## The strain normal to the plane of GeSnTeSe (R3m) as a function of the biaxial strain in the (11-20) plane

To determine the biaxial strain in the (11-20) plane at which GeSnTeSe (R3m) attains a strain normal to the plane of -0.269 %, within 0.050 %, a series of PBE calculations was carried out in CP2K 2026.2. Only the settings -1, -0.5, +0.5 and +1 % can be examined, as the runs are restricted to these values.

The value obtained at -1 %, the starting point, is 0.513 %. Because a crystal that is stretched in a plane usually gets thinner across it, a result that is too high points to the side of the range where -0.5 % lies, and the run at that setting gave 0.261 %. From the last two runs, a linear estimate puts the target at roughly +0.55 %. The closest setting that can be used is +0.5 %, where the value is -0.234 %. That result falls within the tolerance, which brought the search to an end.